The task is to find the biaxial strain in the (0001) plane at which MnGeO3 (R-3) has a minimum direct gap of 2.17 eV, within 0.01 eV. I use r2SCAN+rVV10 calculations in VASP 6.6.1 for it. I relaxed the crystal structures beforehand with r2SCAN, a different method from the one behind these values. Keep in mind that the setup allows -1.5, -1, -0.5 and 0 % and nothing else.

Starting at 0 %, I get a value of 2.11 eV. A value below the target came from the very first run, which used an extreme setting. Only the settings on the opposite side are left, and -1 % is tried next, giving 2.23 eV. A straight line through the last two runs reaches the target at about -0.50 %. The nearest setting available is -0.5 %, and it gives 2.17 eV. It falls within the tolerance, which ends the search after three runs.